Here we search among 11 crystals that contain silicon for a crystal with a minimum direct gap of 1.39 eV, give or take 0.20 eV. Each candidate is calculated separately with TASK in GPAW 26.7.0. Before these calculations, the crystal structures had already been relaxed with a different method, PBE.

For each candidate the mean atomic mass is known in advance, as the following table shows.

| candidate | mean atomic mass (u) |
|---|---|
| Si5Ge (P3m1) | 35.5 |
| TiSiO4 (Cmmm) | 23.3 |
| Cr2MoSi6 (C222) | 40.9 |
| SiGe (C2/c) | 50.4 |
| SiSn (C2/c) | 73.4 |
| SiO2 (rutile) | 20.0 |
| Zr2TiSiO8 (I-4m2) | 32.2 |
| Zr2HfSiO8 (I-4m2) | 43.1 |
| Zr2SiGeO8 (Cmm2) | 34.3 |
| SrY2Si2 (P4mm) | 64.3 |
| ZnSiN2 (R3m) | 30.4 |

A helpful pattern comes from earlier results for crystals that contain silicon: when the mean atomic mass is higher, the minimum direct gap is mostly smaller. We use this to decide where to look.

The first candidate is SiSn, and the calculation gives a minimum direct gap of 0.97 eV. Since the result is too low, the next candidate should have a lower mean atomic mass. SrY2Si2, at 64.3 u, gives 1.20 eV. Since this result falls within the tolerance, we have found the crystal that matches 1.39 eV, after two runs.